At which biaxial strain in the (0001) plane does the strain normal to the plane of Hf5C2N3 (R-3m) come to 0.791 %, within 0.200 %? We answer this with MACE-MPA-0 runs in MACE 0.3.16. The setup allows runs at -2.4, -1.2, +1.2 and +2.4 % and at no other settings.

At +2.4 % the calculation returns −1.612 %. So far the value is too low, and a crystal that is stretched in a plane usually gets thinner across it. This points to −1.2 % as the next setting. It gives 0.863 %. This is within the tolerance, so the search stops here.